Finding a target elastic constant C12 among crystals that contain silver

You wanted to know which of the 13 crystals that contain silver has an elastic constant C12 of 146.2 GPa, within 4.0 GPa. Since the elastic constant C12 has to be calculated for one candidate at a time, I ran them one after another with PET-OMat-S in UPET. Earlier calculations give the formation energy for every candidate, and I have collected these in the following table.

```json
[
  {"candidate": "HfAg3", "structure": "P6_3/mmc", "formation energy (eV/atom)": 0.13},
  {"candidate": "V2AgSb3", "structure": "P-4m2", "formation energy (eV/atom)": 0.09},
  {"candidate": "Al7Ag", "structure": "R-3m", "formation energy (eV/atom)": -0.01},
  {"candidate": "Cd3CoAgPd3", "structure": "P4mm", "formation energy (eV/atom)": -0.03},
  {"candidate": "InAgAuPd", "structure": "P3m1", "formation energy (eV/atom)": -0.11},
  {"candidate": "AgMo3", "structure": "P4/mmm", "formation energy (eV/atom)": 0.43},
  {"candidate": "ScAgSe2", "structure": "P4/mmm", "formation energy (eV/atom)": -0.95},
  {"candidate": "Al2CuAg", "structure": "R3m", "formation energy (eV/atom)": -0.04},
  {"candidate": "K3Ag3Bi2", "structure": "P-6m2", "formation energy (eV/atom)": 0.00},
  {"candidate": "NiAg", "structure": "I4_1/amd", "formation energy (eV/atom)": 0.27},
  {"candidate": "Al2Cu2Ag", "structure": "R-3m", "formation energy (eV/atom)": -0.04},
  {"candidate": "Ni4CuAgSn2", "structure": "P4/mmm", "formation energy (eV/atom)": -0.09},
  {"candidate": "Cs2CrAgCl6", "structure": "P-3m1", "formation energy (eV/atom)": -1.57}
]
```

In earlier results for crystals that contain silver, the ones with a higher formation energy mostly have a higher elastic constant C12 too, so I picked candidates with that in mind.

1. For Al7Ag, the first one I calculated, the result was 56.7 GPa.
2. Being too low, the result pointed to a crystal with a higher formation energy. That was NiAg, at 0.27 eV/atom, with a result of 146.8 GPa.

This is therefore the crystal the search was meant to find, reached after two runs.